The task is to find the strain along [001] under uniaxial stress for which the density of LuBi (rock salt) equals 10.68 g/cm³, allowing 0.01 g/cm³. Runs are done with rev-vdW-DF2 in CP2K. Calculations are limited to the settings -1.5, -1, -0.5 and 0 %.

The first calculation, at 0 %, comes out at 10.63 g/cm³. As the value is too low and stretching a crystal usually lowers its density, the search moves to −1 %. This gives 10.72 g/cm³.

A straight line through the last two runs reaches the target at about −0.56 %. Nearest available setting is −0.5 %, which gives 10.68 g/cm³. This is close enough to 10.68 g/cm³, so the search ends here, after three runs.